The task is to find a crystal with a shear modulus of 15.80 GPa, within 0.70 GPa. There are 12 crystals of space group Pmm2 that contain selenium to choose from. We calculate them one by one with MACE-MPA-0 in MACE 0.3.16. The table shows the volume per atom for each candidate. These values come from earlier calculations.

| candidate | volume per atom (Å³) |
|---|---|
| Mn4TeSe3 | 20.97 |
| MgZnHg2Se4 | 28.12 |
| Zn2Cd2Te2SeS | 28.81 |
| Cd4Te2SeS | 32.16 |
| RbTiSeO | 26.52 |
| Zn4Te2SeS | 25.81 |
| Hf2SeN | 15.85 |
| ZnCdSeS | 24.84 |
| SnPbSeS | 28.37 |
| Hg4Te2SeS | 33.02 |
| MnCd3Se4 | 29.22 |
| Be3CdTe3Se | 24.47 |

Earlier results hold a useful hint for crystals of space group Pmm2 that contain selenium. Those with a larger volume per atom tend to have a lower shear modulus. So the volume per atom guides the search.

1. First we calculate Hf2SeN. Its shear modulus is 64.27 GPa.
2. The value is above the target. Next comes Cd4Te2SeS, whose volume per atom is larger at 32.16 Å³. The result is 13.45 GPa.
3. This is too low. So we pick a crystal with a smaller volume per atom: MnCd3Se4, with 29.22 Å³. It gives 12.97 GPa.
4. Against the rule of thumb, MnCd3Se4 takes us away from the target. The volume per atom is not the only factor. The search continues. Since the value is below the target, SnPbSeS is chosen next for its smaller volume per atom of 28.37 Å³. It yields 13.23 GPa.
5. Too low. We need a smaller volume per atom, so we take MgZnHg2Se4 (28.12 Å³). It gives 15.58 GPa.

This is the crystal we want. It took five runs to find it.